# Which of the crystals that contain aluminium has the band gap we are after

Among 16 crystals that contain aluminium, I looked for one with a band gap of 1.438 eV, within 0.100 eV, calculating one at a time with PBE in GPAW 26.7.0. All structures had been relaxed beforehand with PBEsol.

The table gives the mean atomic mass, known beforehand, for each candidate.

```
candidate            mean atomic mass (u)
Al5In3Sb2As2P4 (Cm)                    62
LaAl3Ag2 (P6/mmm)                      73
Al3InN4 (C2/m)                         31
Al2CuRu (P4/mmm)                       55
Al2CuIr (P6_3mc)                       77
AlGa2In2P5 (Cm)                        55
Al4As3P (P-43m)                        45
NbAlO4 (P2_1/c)                        31
SrLiAl2InP4 (P-42m)                    43
Al3Ga3Bi2N4 (Cm)                       64
AlNi (CsCl type)                       43
Al2GaTl (P2/m)                         82
AlGa2P3 (Imm2)                         43
LiAlSn2O6 (R3)                         37
AlBiO3 (Cm)                            57
Al2O3 (R-3)                            20
```

To choose, I relied on what earlier results show for crystals that contain aluminium: where the mean atomic mass is higher, the band gap is mostly smaller.

1. Al2O3 came first and gave 5.936 eV.
2. The value was above the target. Going to a higher mean atomic mass meant LaAl3Ag2, at 73 u, which gave 0.000 eV.
3. A straight line through the last two results puts the target at a mean atomic mass of about 60 u. Of the candidates left, Al5In3Sb2As2P4 comes nearest (62 u), and it gave 0.603 eV.
4. Drawing a straight line through the last two points suggests a mean atomic mass of roughly 47 u. The closest remaining candidate is Al4As3P, at 45 u, which gave 1.369 eV.

That puts it within the tolerance, so I stopped the search with this crystal.